Target: a volume per atom of 24.66 Å³ for AlIn2P3 (P3m1), with a tolerance of 0.02 Å³. We vary the strain along [0001] under uniaxial stress and calculate each case with PBE in SIESTA. Only -1.6, -0.8, 0, +0.8 and +1.6 % are possible settings for a run here.

Run one, at 0 %: 24.77 Å³. The value so far is too high. Since stretching a crystal usually gives it more volume, the next setting to try is −1.6 %, and it gives 24.55 Å³.

Drawing a line through the last two points puts the target near −0.80 %. We take −0.8 %, the closest option, and get 24.66 Å³. That lands within the tolerance around the target 24.66 Å³, and we stop.

The table below lists every run described above, in the order they were made.

| strain (%) | volume per atom (Å³) |
|---|---|
| 0 | 24.77 |
| −1.6 | 24.55 |
| −0.8 | 24.66 |